For Ba2ZnWO6 (Fm-3m), we search for the pressure that brings the density to 7.502 g/cm³, allowing a deviation of 0.020 g/cm³. All runs use PET-OMat-S in UPET 0.3.1. Only the following settings are available for runs: 0, 2, 4 and 8 GPa.

We begin at 0 GPa and obtain 7.318 g/cm³. The value so far is too low. Since pressure raises the density, the next setting should be 2 GPa. The run at 2 GPa gives 7.437 g/cm³. The linear estimate from the last two runs is about 3.1 GPa. The nearest setting we can use is 4 GPa, and it yields 7.547 g/cm³. We are left with two neighbouring settings, 2 GPa and 4 GPa, whose results bracket the target of 7.502 g/cm³ without either falling within the tolerance. The closer result belongs to 4 GPa: 7.547 g/cm³. A straight line through both results meets the target at about 3.2 GPa.